### Finding a wanted Fermi velocity within crystals of space group F-43m that contain tin

The target was a Fermi velocity of 3.426 ×10⁵ m/s, within 0.300 ×10⁵ m/s, among 14 crystals of space group F-43m that contain tin. Calculations used PBE in FLEUR MaX-R8.1, one candidate at a time.

The mean atomic mass of each candidate was already known and is listed below.

| candidate | mean atomic mass (u) |
|---|---|
| NiCuAgSn | 87.2 |
| MnNiGeSn | 76.2 |
| Ni2AgSn | 86.0 |
| MnGaNiSn | 75.5 |
| MnAlNiSn | 64.8 |
| CoCuAgSn | 87.3 |
| CuAgPdSn | 99.1 |
| CoNi2Sn | 73.8 |
| MnInNiSn | 86.8 |
| Cu2AuSn | 110.7 |
| Ni2PdSn | 85.6 |
| CuAgAuSn | 121.8 |
| Ni2CuSn | 74.9 |
| Ni2AuSn | 108.3 |

The search drew on earlier results for crystals of space group F-43m that contain tin, in which a higher mean atomic mass mostly coincided with a higher Fermi velocity.

The first calculation, for Ni2AgSn, returned 5.621 ×10⁵ m/s. Since the value exceeded the target, CoNi2Sn was chosen for its lower mean atomic mass of 73.8 u. Its result was 2.100 ×10⁵ m/s. A straight line through the last two results put the target at a mean atomic mass of about 78.4 u. Of the remaining candidates, MnNiGeSn came nearest (76.2 u) and gave 3.523 ×10⁵ m/s. With this result inside the tolerance, the crystal was identified and no further candidates were examined. The search used three runs.